### Which biaxial strain in the (0001) plane gives ScGe2SbTe5 (P3m1) the wanted in-plane stress

At which biaxial strain in the (0001) plane does the in-plane stress of ScGe2SbTe5 (P3m1) reach −2.826 GPa, within 0.200 GPa? We answer this with rev-vdW-DF2 calculations in VASP. The available runs cover -3, -1.5, +1.5 and +3 % and no other settings.

We start at +3 % and obtain 2.196 GPa. Because more stretching needs more tensile stress, a result that is too high points to +1.5 % as the next setting. That run gives 1.158 GPa.

A straight line through the last two runs reaches the target at about −4.3 %. The nearest available setting is −3 %, which gives −2.715 GPa. The target of −2.826 GPa is met within the tolerance, so no further run is needed.